## Finding the pressure at which TlAuAsCl (P3m1) attains a chosen mean nearest-neighbour distance

I sought the pressure at which the mean nearest-neighbour distance of TlAuAsCl (P3m1) reaches 2.6748 Å within 0.0020 Å, using rev-vdW-DF2 calculations in VASP 6.6.1. Calculations can be carried out only at the following settings: 0, 1, 2, 3 and 4 GPa.

The initial calculation at 0 GPa resulted in 2.6797 Å.

Given that pressure usually brings the atoms closer together, and that the value so far was too high, the appropriate next setting was 2 GPa. At this setting I found 2.6578 Å.

With the target enclosed by the runs at 0 GPa and 2 GPa, the next calculation used 1 GPa and yielded 2.6676 Å.

No available setting reached the target. The neighbouring settings 0 GPa and 1 GPa gave results on either side of 2.6748 Å, but neither fell within the tolerance. The closer of the two was 0 GPa, with 2.6797 Å, and a linear interpolation between them places the target at about 0.4 GPa.